# Tuning the band gap of Li3ICl2 (I4/mmm) through the thickness of a film with (110) faces

The band gap of Li3ICl2 (I4/mmm) depends on the thickness of a film with (110) faces. We look for the thickness of a film with (110) faces that gives 6.36 eV, within 0.02 eV. For this we run PBE0@PBE calculations in GPAW 26.7.0. Before these calculations, all structures were relaxed with r2SCAN. Settings in between cannot be run. The allowed settings are 5.5, 8.2, 11 and 13.7 Å.

At 5.5 Å, the first run gives 6.80 eV.

The first run sits at one end of the available settings. Its value is too high. Settings on one side remain to be tried. Next comes 8.2 Å, with a result of 6.58 eV.

The last change helped, but not enough. We go on to 11 Å, which gives 6.48 eV.

The result moved toward the target and stopped short. The next setting is 13.7 Å, further on. It yields 6.36 eV.

This result matches 6.36 eV within the tolerance. So the search is complete.

The next table collects the runs described so far. They are listed in the order they were made.

| thickness (Å) | band gap (eV) |
|---|---|
| 5.5 | 6.80 |
| 8.2 | 6.58 |
| 11 | 6.48 |
| 13.7 | 6.36 |